### A target minimum direct gap among crystals that contain germanium

We look among 10 crystals that contain germanium for one whose minimum direct gap is 1.878 eV, to within 0.070 eV. Each candidate is calculated separately with RPBE in GPAW. Structure relaxation was done separately, with rev-vdW-DF2.

Each candidate with its mean atomic mass, which we already have:

```
candidate,structure,mean atomic mass (u)
MgGeO2,C2/m,32.2
GeBiSbTe4,Pm,130.5
MgGeO2,P4/nmm,32.2
GePbO2,Cm,78.0
GeSnO2,Cm,55.8
GeSnTeSe,Pm,99.5
GeSnBi4Te8,C2/m,146.3
GeSnBi4S8,C2/m,91.7
GePbSeS,Pmn2_1,97.7
Ge2Sn3Se5S5,P3m1,70.4
```

In earlier results for crystals that contain germanium, mean atomic mass and minimum direct gap mostly move in opposite directions: a higher mean atomic mass, a smaller minimum direct gap. That tells us where to look. The first crystal calculated is GeBiSbTe4. Result: 0.318 eV. The value falls short. A lower mean atomic mass should help, so GeSnO2, at 55.8 u. It gives 1.871 eV. So this is the crystal we were looking for.